This memo tracks a search: for Zn2SeS (P3m1), what thickness of a film with (11-20) faces brings the minimum direct gap to 3.170 eV within 0.030 eV? Each run uses HSE06+D3(BJ)-ATM in the unnamed plane-wave code. The geometries were taken as relaxed with PBE, a different method from the one used for these results. The choice is restricted to the settings we can actually run, which are 4, 5.9, 7.9 and 9.9 Å.

Starting point: 5.9 Å, which gives 3.398 eV. That is too high, and one run does not show which way to move, so the second run goes at 9.9 Å. It gives 3.153 eV. Good enough: it is inside the tolerance band around 3.170 eV, so no further runs are needed.